Our task is to find the isotropic strain for which the shortest interatomic distance of GaSb (zinc blende) comes to 2.51 Å, allowing a deviation of 0.01 Å. The calculations are done with r2SCAN in the unnamed plane-wave code. The available settings are -5.43, -4.05, -2.08, -1.57, 0 and +0.79 %. Any answer therefore has to be one of these values.

The first run, at 0 %, gives 2.66 Å. The result so far is too high. Since stretching the lattice lengthens the bonds, the next setting should lie on the side that corrects this, so we ran −2.08 %, which gave 2.60 Å. Assuming the result changes linearly through the last two runs, the target lies at about −5.20 %. Using the nearest possible setting, −5.43 %, we obtain 2.51 Å. That is close enough to the target of 2.51 Å, and no further runs were needed. In total the search took three runs.

The table below lists every run described above, in the order in which it was made.

```
strain (%)  shortest distance (Å)
0                            2.66
−2.08                        2.60
−5.43                        2.51
```